At what biaxial strain in the (001) plane does the density of Sn (I4_1/amd) reach 7.45 g/cm³, within 0.02 g/cm³? To be settled by PBEsol calculations in the unnamed plane-wave code. We are restricted to -1, 0, +1 and +2 %. Any other setting cannot be run.

Run 1, at +1 %, gives 7.24 g/cm³.
The result is too low, and stretching a crystal usually lowers its density. Moved to 0 % accordingly, which gives 7.34 g/cm³.
From a linear estimate the target lies at about -1.1 %. The run at -1 %, as near as is available, gives 7.44 g/cm³.
This is close enough to 7.45 g/cm³, so the search ends here, after three runs.